### Matching a specified density among crystals that contain tellurium

The question is which of 12 crystals that contain tellurium has a density equal to 6.412 g/cm³ to within 0.100 g/cm³. Candidates are calculated one after another with LDA, using VASP.

For guidance, the previously known mean atomic mass of each candidate is listed.

| candidate | mean atomic mass (u) |
|---|---|
| LiTiTe2 (P-3m1) | 78 |
| GeSb4Te7 (P-3m1) | 121 |
| MgZn4Te5 (I-4m2) | 92 |
| TeO3 (R-3c) | 44 |
| SnTe (rock salt) | 123 |
| AlAgTe2 (P3m1) | 98 |
| In4TeSe2S (R3m) | 97 |
| Zr3HfTe2S2O4 (P1) | 70 |
| Al2TeSe (P-3m1) | 65 |
| PtMoTe2S2 (P-6m2) | 102 |
| Bi5SbTe5Se4 (Cm) | 141 |
| Ge2P2Te (P-3m1) | 67 |

Earlier results for crystals that contain tellurium show that those with a higher mean atomic mass mostly have a higher density. This guides the choice of candidates.

1. Starting with Zr3HfTe2S2O4, the calculation yields a density of 7.098 g/cm³.
2. Since the value exceeds the target, the search moves to a lower mean atomic mass. TeO3, at 44 u, gives 6.425 g/cm³.

This crystal is the one sought, and the search ends.